Which thickness of a film with (10-10) faces brings the ionisation energy of CdTe (wurtzite) to 5.31 eV, within 0.01 eV, was established by successive PBE calculations with Quantum ESPRESSO 7.5. Only the settings 4, 8.1, 12.1 and 16.2 Å can be examined, as the runs are restricted to these values.

Starting at 16.2 Å, the calculation gives 5.27 eV. With the first run placed at one end of the range of settings and its result too low, the remaining candidates all lay on one side, and the following run, at 8.1 Å, gave 5.31 eV. This is close enough to the target of 5.31 eV, and the search ended after two runs.